We search 9 crystals that contain antimony for a Young's modulus of 73.7 GPa, with a tolerance of 0.9 GPa, calculating one candidate at a time with WC in SIESTA. For each candidate the mean nearest-neighbour distance is known from earlier work, and the values are shown below.

```
candidate  structure  mean nearest-neighbour distance (Å)
CaLiSb        P4/nmm                                 2.95
CdCoSb4       P2_1/c                                 2.57
B2SbAs          P3m1                                 2.14
GaAlSb2         P3m1                                 2.67
Ga2SbAs         P3m1                                 2.53
Al2SbAs         P3m1                                 2.53
Li3Sb       P6_3/mmc                                 2.71
InAlSb2        I-42d                                 2.71
GaIn3Sb4       P-43m                                 2.75
```

Among crystals that contain antimony, a larger mean nearest-neighbour distance has mostly gone with a lower Young's modulus in earlier results. This helps us decide which candidate to try.

First, CaLiSb is calculated, giving a Young's modulus of 69.3 GPa. Too low. A smaller mean nearest-neighbour distance should help, so GaIn3Sb4 is next, with a mean nearest-neighbour distance of 2.75 Å. It gives 55.7 GPa. Contrary to the rule of thumb, GaIn3Sb4 takes us further from the target. Clearly the mean nearest-neighbour distance does not decide everything, but we carry on. Since the value is too low, we try GaAlSb2, whose mean nearest-neighbour distance is smaller at 2.67 Å. The result is 73.9 GPa. That matches the target of 73.7 GPa within the tolerance, and the search is complete after three runs.